## Picking a crystal from films with (010) faces that contain arsenic by its electron affinity

In this example we had 8 films with (010) faces that contain arsenic and wanted to find one with an electron affinity of 3.726 eV, within 0.020 eV. We calculated the electron affinity with PBEsol in the unnamed code, one candidate at a time. For each candidate, the band gap was available from earlier calculations, and we gathered these values into the table below.

```
candidate	crystal structure	film	band gap (eV)
Ga5AsP4(010)	Cm	3.9 Å	1.7
GaIn4Sb3As2(010)	Cm	4.4 Å	1.2
Ga4SbAsP2(010)	Cm	10.0 Å	0.7
FeAsSe(010)	P2_1/c	5.8 Å	0.2
Al3InAs4(010)	Cm	4.1 Å	1.9
AlGa2In3As3P3(010)	Cm	18.3 Å	0.8
AlGa4InAs6(010)	Cm	18.2 Å	0.8
GaInAsP(010)	Cm	10.2 Å	0.8
```

Our choice was guided by earlier results for films with (010) faces that contain arsenic. In those, a larger band gap had mostly come with a smaller electron affinity. The first candidate was AlGa2In3As3P3(010), and its electron affinity came out as 4.100 eV. Too high. We moved to a crystal with a larger band gap and chose GaIn4Sb3As2(010), at 1.2 eV. Its result was 3.736 eV. The value lay within the tolerance, so this crystal was the one, and the search was complete after two runs.